For Ag (fcc), I want to know at which share of Ag replaced by Au the density equals 12.93 g/cm³ to within 0.40 g/cm³. I run LAMMPS 22 Jul 2025 with EAM at a series of settings to find out. My runs are restricted to 0, 25, 50, 75 and 100 %.

I started at 100 %, which gives 19.26 g/cm³. Since the first value, taken at one end of the available settings, was too high, the remaining candidates all lie on a single side. Next comes 75 %, and it gives 17.26 g/cm³. The linear estimate from the last two runs is about 21 %. At 25 %, the nearest setting I can use, the result is 12.86 g/cm³. This meets the target within the tolerance, so I concluded the search after three runs.